Sought: the biaxial strain in the (001) plane that gives B2PN (P-4m2) a longitudinal speed of sound of 12.741 km/s ± 0.010 km/s. Method: PBEsol. Program: Quantum ESPRESSO 7.5. Calculations are available only at -1.5, -1, -0.5 and 0 %.

Starting at 0 %, the value obtained is 12.660 km/s.

The value from the first run, taken at the outermost setting, was too low. This left one side of the range open, and −1 % was tried next, with the result 12.821 km/s.

The straight line through the previous two results meets the target at roughly −0.50 %, so the next run is at −0.5 %, the closest setting available. It gives 12.746 km/s.

This is within the tolerance of the target, and the search ends.